Task: find the pressure at which the density of states near the Fermi level of V (bcc) reached 1.734 states/eV per atom, within 0.005 states/eV per atom. Calculations were run with LDA in Elk. Geometry: relaxed with PBEsol prior to the calculations recorded here. The runs were limited to 0, 3, 6 and 12 GPa. No other settings were possible.

A first calculation at 0 GPa gave 1.760 states/eV per atom. The result of the first run, made at an end of the range of settings, was too high. That left only the settings on one side. 6 GPa was tried next and gave 1.704 states/eV per atom.

A straight line through the last two runs reached the target at about 2.8 GPa. The nearest available setting was 3 GPa, which gave 1.731 states/eV per atom. This result was close enough to the target of 1.734 states/eV per atom, within the tolerance, and the search was finished.